Finding the thickness of a film with (10-10) faces that gives GaAs (wurtzite) a set minimum direct gap

We want the thickness of a film with (10-10) faces at which the minimum direct gap of GaAs (wurtzite) reaches 1.376 eV, within 0.050 eV. r2SCAN calculations in GPAW 26.7.0 answer this. Our data set gives results at 3.4, 6.9, 10.3 and 13.7 Å only.

The search starts at 6.9 Å, with a result of 1.556 eV. The value is too high. One run does not show which way to go, so we try 13.7 Å. It gives 1.264 eV. Between 6.9 Å and 13.7 Å the value crosses the target. At 10.3 Å, inside this range, we find 1.405 eV. The result is within the tolerance, so no further run is needed.